Which of 12 crystals that contain silicon has a minimum optical phonon frequency of 64.2 cm⁻¹, within 4.0 cm⁻¹? We calculate the minimum optical phonon frequency for one candidate at a time, with PET-MAD-S 1.6 in UPET. Here is the bulk modulus of each candidate, as found in earlier calculations.

```
candidate,structure,bulk modulus (GPa)
TiPdSi2,Pmc2_1,139.7
W3MoSi8,P2/m,200.6
WSiAs,P4/nmm,168.7
Si2Ge2SnC,P3m1,86.5
Hg3Os4Si3,C2/m,135.4
BaCaCd2Si2,Pmm2,44.7
ZrSi2Ge3N8,C2,188.8
Si2GeSnC2,I-4m2,130.4
WMoSi2Ge2,P4mm,182.7
Si5Ge2C5,Pmm2,165.3
HfTi3Si2Ge2,Pm,130.5
CdCu2SiTe4,Aem2,49.1
```

Among crystals that contain silicon, a higher bulk modulus mostly goes with a higher minimum optical phonon frequency, according to earlier results. This helps us choose.

First comes Hg3Os4Si3: 30.4 cm⁻¹.

Too low. We pick a crystal with a higher bulk modulus, WMoSi2Ge2 (182.7 GPa), and get 133.7 cm⁻¹.

A straight line through the last two results puts the target at a bulk modulus of about 150.9 GPa. Of the crystals left, TiPdSi2 (139.7 GPa) comes nearest, and it gives 65.2 cm⁻¹.

This is the crystal we were looking for.